**Data on BiSb3Te4Se2 (single layer): biaxial strain in its plane and the resulting mean nearest-neighbour distance**

The mean nearest-neighbour distance of BiSb3Te4Se2 (single layer) is to be brought to 3.0079 Å, within 0.0004 Å, by adjusting the biaxial strain in its plane. Each setting is calculated with PBE using VASP 6.6.1. Calculations are available only at the following settings: -0.5, 0, +0.5 and +1 %.

The search begins at 0 %, which gives 3.0024 Å.

As the result to date is too low, and because stretching a crystal usually moves its atoms apart, the search moves to +0.5 %. This gives 3.0053 Å.

A linear estimate from the last two runs puts the target at about +0.95 %. The closest setting available is +1 %, and it gives 3.0076 Å.

That is close enough to 3.0079 Å, and no further runs are made. In total three runs were needed.